# Finding the biaxial strain in the (11-20) plane that gives TiSiC2 (P6_3mc) a chosen volume per atom

This section searches for the biaxial strain in the (11-20) plane that gives TiSiC2 (P6_3mc) a volume per atom of 11.833 Å³, within 0.030 Å³, using PET-MAD-S 1.6+D3(BJ) in UPET. Calculations are available only at the following settings: -1.6, -0.8, 0, +0.8 and +1.6 %.

The first run, at 0 %, gives 11.555 Å³. So far the result is too low, and stretching a crystal usually gives it more volume. The search therefore moves to +1.6 %, on the side that corrects this, and obtains 11.836 Å³.

Since this is close enough to 11.833 Å³, within the tolerance, no further runs are needed. The search took two runs in total. Interpolating between the runs, the value would be exactly 11.833 Å³ at about +1.583 %.